## Finding the pressure that sets the volume per atom of LiPN2 (I-42d)

Which pressure brings the volume per atom of LiPN2 (I-42d) to 8.62 Å³ within 0.05 Å³? Runs with PET-OMat-S in UPET answer this. The search is limited to 0, 5, 10, 15 and 20 GPa. Runs at other settings are not possible.

At 0 GPa, the first run gives 9.48 Å³. The value so far is too high. Since pressure lowers the volume per atom, the next setting is 5 GPa. It gives 9.15 Å³. The linear estimate is about 13.0 GPa. We use 15 GPa, the nearest setting, and obtain 8.63 Å³. The value is close enough. The search ends after three runs.

The runs appear below in the order in which they were done.

```
pressure (GPa)  volume per atom (Å³)
0                               9.48
5                               9.15
15                              8.63
```